Finding the biaxial strain in the (0001) plane that gives SiGe3 (P3m1) a desired longitudinal speed of sound

Suppose we need the longitudinal speed of sound of SiGe3 (P3m1) to be 5.746 km/s, within 0.010 km/s. Calculations with PBEsol in Quantum ESPRESSO 7.5 tell us which biaxial strain in the (0001) plane achieves this. Calculations are available only at the following settings: -4.5, -3, -1.5 and 0 %.

A first calculation at 0 % yields 5.517 km/s. The opening run was placed at the edge of the range of settings. Its result fell short of the target, which leaves only the settings on one side to explore. Moving to −1.5 % gives 5.721 km/s. The last step went the right way but not far enough, so we go on to −3 %, which gives 5.749 km/s. Since this agrees with 5.746 km/s within the tolerance, the search is complete after three runs. Interpolated between the runs, the setting for exactly 5.746 km/s is about −2.84 %.